## The thickness of a film with (110) faces at which MgO (rock salt) attains a prescribed electron affinity

At which thickness of a film with (110) faces does MgO (rock salt) reach an electron affinity of 2.31 eV, within 0.01 eV? This is answered with r2SCAN calculations in VASP. Structure relaxation had been done separately with PBE. Only the settings 6, 7.5, 9 and 10.5 Å are available for calculation.

A first calculation at 6 Å gives 2.44 eV. At the starting setting, which lies at one end of the range, the value came out too high. All remaining candidates lie on one side of this setting. Of these, 9 Å was run next. Its result is 2.31 eV. This is within the tolerance. The search is complete.